Goal: find the biaxial strain in the (001) plane at which the density of Ba2CuO3 (Immm) reaches 5.886 g/cm³, within 0.010 g/cm³. Calculations with PET-OMat-S in UPET 0.3.1 are used to answer this. Runs can be done at 0, +1.2, +2.4 and +3.6 % only.

Starting point 0 % yields 6.063 g/cm³. Current result is too high, and stretching a crystal usually lowers its density. That points to +2.4 %, which comes out at 5.882 g/cm³. This meets the tolerance. Search finished. Exactly 5.886 g/cm³ would correspond to about +2.35 %, interpolated between runs.